Among 13 crystals that contain magnesium, one with a band gap of 3.61 eV within 0.20 eV is sought. Each candidate is calculated separately using B3LYP in VASP. Structural relaxation had been carried out beforehand with PBEsol.

Known values of mean atomic mass for each candidate are given in the table.

| candidate | structure | mean atomic mass (u) |
|---|---|---|
| Mg3Te2Se | I-4m2 | 67.85 |
| Y2MgGeO6 | P4/mmm | 37.07 |
| MgGa2O4 | spinel | 32.54 |
| LiMgN | half-Heusler | 15.08 |
| MgSc2O4 | spinel | 25.46 |
| MgPb2Se3 | P-3m1 | 112.60 |
| MgV2O6 | C2/m | 24.69 |
| MgGeN2 | P3m1 | 31.24 |
| MgIn2O4 | spinel | 45.42 |
| MgF2 | rutile | 20.77 |
| MgRh2O4 | spinel | 42.02 |
| Mg2Si | antifluorite | 25.56 |
| MgSnN2 | P3m1 | 42.76 |

Earlier results for crystals that contain magnesium show that those with a higher mean atomic mass mostly have a smaller band gap. This was used to guide the choice.

MgSc2O4 is calculated first. Its band gap is 5.98 eV. Too high a value calls for a higher mean atomic mass. The next candidate, MgIn2O4 with 45.42 u, gives 3.93 eV. The value exceeds the target. Next is Mg3Te2Se, whose mean atomic mass is higher, at 67.85 u. The result is 3.51 eV. This is the crystal being searched for, and the search ends after three runs.